Calculations with PET-OMAD-S in UPET 0.3.1 were run for Zr2Nb3C2N3 (Cm) to find the strain along [100] under uniaxial stress giving a volume per atom of 11.361 Å³, within 0.009 Å³. Only the settings 0, +1.5, +3 and +4.5 % were accessible to the calculations.

Starting at 0 %, the calculation returned 11.295 Å³.

The next setting followed from physics: stretching a crystal usually gives it more volume. As the value was too low, we ran +1.5 %, which gave 11.358 Å³. This was close enough to the target, and we stopped the search at that point.